## Setting the volume per atom to reach a chosen band gap in SiC (zinc blende)

The task is to set the volume per atom so that the band gap of SiC (zinc blende) is 1.66 eV, give or take 0.01 eV. We use BLYP calculations in the unnamed plane-wave code. Only the following settings are possible for the runs: 9.725, 10.346, 10.553, 10.76 and 10.967 Å³.

We begin with a run at 10.967 Å³. It gives 1.74 eV.
The search started at one end of the range, and the result was too high. That leaves only the settings on one side. I chose 10.76 Å³ for the next run. The result was 1.73 eV.
The last step went the right way, but not far enough. So we go further, to 10.553 Å³. This gives 1.72 eV.
We moved in the right direction but did not reach the target. So we continue to 10.346 Å³. The result is 1.70 eV.
From the last two runs, a straight line puts the target near 9.93 Å³. We use 9.725 Å³, which is nearest. This gives 1.65 eV.
So the target of 1.66 eV is met within the tolerance. It took five runs.